Which of 14 crystals of space group P4/mmm has a maximum lasting d-shell moment of 3.503 μB, within 0.100 μB? The maximum lasting d-shell moment is calculated with PBEsol+DMFT in w2dynamics 1.1.5 on the bands of Quantum ESPRESSO 7.5, one candidate at a time. The structures were not relaxed with the method used here but were obtained earlier with PBEsol. DMFT describes the paramagnet at 600 K. Values of maximum instantaneous d-shell moment, known from earlier calculations, are as follows for each candidate.

\begin{tabular}{lr}
\hline
candidate & max. instantaneous moment of a d shell (μB) \\
\hline
TiMnCo4Sn2 & 3.702 \\
Ga2CoNi & 1.376 \\
FeCo2Pt & 2.628 \\
MnSi2 & 1.804 \\
Sc2GaCo & 1.493 \\
GaCo4Ni3 & 1.612 \\
Mn4Al5Ni & 2.755 \\
CrPdPt2 & 3.764 \\
ZnCuO2 & 0.963 \\
Sc2AlCo & 1.485 \\
Sc2InCo & 1.479 \\
MnCd2 & 3.501 \\
MnCo & 2.257 \\
Ti4Al3CoCu8 & 1.692 \\
\hline
\end{tabular}

For crystals of space group P4/mmm, earlier results indicate that a larger maximum instantaneous d-shell moment mostly goes with a larger maximum lasting d-shell moment. The search uses this relation.

The search begins with MnCd2, and the result is 3.364 μB.

Since the value falls short of the target, we turn to a crystal with a larger maximum instantaneous d-shell moment, TiMnCo4Sn2 (3.702 μB). Its result is 3.552 μB.

Its result lies within the tolerance, so this is the crystal that was looked for.